# Searching crystals that contain nitrogen for a target mean nearest-neighbour distance

Using UPET with PET-OMAD-S, we calculate the mean nearest-neighbour distance of 9 crystals that contain nitrogen one at a time, until one reaches 2.45 Å within 0.02 Å. Known values of mean atomic mass for all candidates:

| candidate | structure | mean atomic mass (u) |
|---|---|---|
| GaInN2 | R-3m | 53.14 |
| ZrTiNb4N6 | C2 | 49.56 |
| Si2GeSn3N8 | Imm2 | 42.64 |
| YSc2AlN4 | Pmmm | 32.73 |
| Al2BN3 | P3m1 | 17.80 |
| Ta3VC2N2 | P3m1 | 80.73 |
| La4PN3 | Pm-3m | 78.58 |
| Al3Ga3Sb5N | P3m1 | 76.08 |
| ZrHf3N4 | C2/c | 85.34 |

The choice is guided by earlier results for crystals that contain nitrogen: where the mean atomic mass is higher, the mean nearest-neighbour distance is mostly larger as well. Starting from ZrTiNb4N6, the calculated mean nearest-neighbour distance is 2.14 Å. With the result too low, we turn to Al3Ga3Sb5N, which has a higher mean atomic mass (76.08 u). Result: 2.46 Å. That matches the target of 2.45 Å, and the search among crystals stops here.